For InP (zinc blende), we look for the strain along [001] under uniaxial stress at which the density equals 4.553 g/cm³ within 0.004 g/cm³. Each run uses PBE in VASP. The calculations cover only the settings -3, -1.5, 0, +1.5 and +3 %.

We start the search at 0 %, which gives 4.577 g/cm³. The value so far is too high. Since stretching a crystal usually lowers its density, the next run moves to +3 %, which gives 4.533 g/cm³. The last two runs, joined by a straight line, point to roughly +1.6 %. We choose +1.5 %, the nearest available setting, and find 4.555 g/cm³. The result is close enough to the target of 4.553 g/cm³, so no further run is needed.